### Finding the biaxial strain in the (001) plane that gives Si7SnC8 (Cm) its target volume per atom

This memo tracks a search: for Si7SnC8 (Cm), what biaxial strain in the (001) plane brings the volume per atom to 10.782 Å³ within 0.020 Å³? Each run uses PBEsol in VASP. The settings available for runs are -1, -0.5, 0, +0.5 and +1 %, and only those.

First up is 0 %, giving 10.954 Å³. So far the result is too high. We know that stretching a crystal usually gives it more volume, so that points to −1 % as the next setting. It gives 10.773 Å³. That result is within the tolerance, which wraps up the search after two runs. Exactly 10.782 Å³ would fall at about −0.950 %, going by interpolation between the runs.